The minimum direct gap of crystals that contain germanium: a search for a target value

Here we search among crystals. There are 13 crystals that contain germanium to choose from. We want a minimum direct gap of 4.7 eV (within 0.2 eV). Each calculation uses VASP with revTPSS and covers one candidate. The structures used here were not relaxed with the same method. They had been relaxed with PBEsol first. Below is the known mean atomic mass of each candidate.

| candidate | structure | mean atomic mass (u) |
|---|---|---|
| RbGeI2Br | Cm | 98.36 |
| SiGeSn2O8 | I-4 | 38.84 |
| Si3Ge3N8 | P-6 | 29.59 |
| GeO2 | P4_2/mnm | 34.88 |
| Sc2SiGeO7 | Cm | 27.51 |
| SiGeSn2O8 | Cmm2 | 38.84 |
| Na2GeO3 | Cmc2_1 | 27.77 |
| GeSn3O8 | C2/m | 46.40 |
| Si2GeO6 | C222 | 24.98 |
| CsGeI2Cl | Pmmm | 98.96 |
| SiGeO4 | C222_1 | 27.45 |
| Ge3Sn3N8 | R3 | 49.01 |
| GeSn2Te2Se | P3m1 | 107.37 |

For crystals that contain germanium, past results show a trend. When the mean atomic mass is higher, the minimum direct gap is mostly smaller. We let this guide the search. Candidate one is GeSn2Te2Se, with a result of 0.2 eV. Since the value is too low, a crystal with a lower mean atomic mass is chosen next. This is Si2GeO6, with 24.98 u, and it gives 5.0 eV. A linear estimate from the last two results points to a mean atomic mass near 30.13 u. The closest remaining candidate is Si3Ge3N8, with 29.59 u. Its result is 3.3 eV. To bring the value up, the next candidate has a lower mean atomic mass: SiGeO4 (27.45 u). The result is 4.6 eV. We have found the crystal we were looking for. The search is over.